This section locates, by PBEsol calculations in GPAW, the pressure for which the maximum zone-centre phonon frequency without LO shift of Mg2Sn (antifluorite) equals 222.1 cm⁻¹ within 0.7 cm⁻¹. Calculations are available only at 0, 0.5, 1 and 2 GPa.

Starting at 0 GPa, we obtain 218.2 cm⁻¹. Starting from an extreme setting, the first run fell short of the target. With one side of the range excluded, 0.5 GPa was chosen next and gave 221.8 cm⁻¹. This value falls within the tolerance, and no further runs are needed.